**Lattice parameter b among crystals of space group Fmm2 that contain boron**

Here the target is a lattice parameter b of 7.168 Å, within 0.004 Å. There are 8 crystals of space group Fmm2 that contain boron to choose from. We work through them one at a time with PBE in GPAW.

The mean atomic mass of each candidate is known in advance. Here it is.

\begin{tabular}{lr}
\hline
candidate & mean atomic mass (u) \\
\hline
FeCoNi2B2 & 42.30 \\
Fe2NiPtB2 & 64.51 \\
CoNi2PtB2 & 65.50 \\
MnCoNi2B2 & 42.15 \\
Fe2NiRuB2 & 48.85 \\
Fe2CoNiB2 & 41.82 \\
MnFe2NiB2 & 41.16 \\
Fe2NiPdB2 & 49.74 \\
\hline
\end{tabular}

Earlier work on crystals of space group Fmm2 that contain boron helps here. In those crystals, the lattice parameter b mostly rises as the mean atomic mass rises. So we pick candidates accordingly. Start with Fe2NiRuB2. The calculated lattice parameter b is 7.216 Å. This is above the target. Next comes FeCoNi2B2, whose mean atomic mass is lower: 42.30 u. It gives 7.193 Å. That is too high. So we pick a crystal with a lower mean atomic mass: MnFe2NiB2, whose mean atomic mass is 41.16 u. It gives 7.166 Å. The search ends here. This crystal is the one.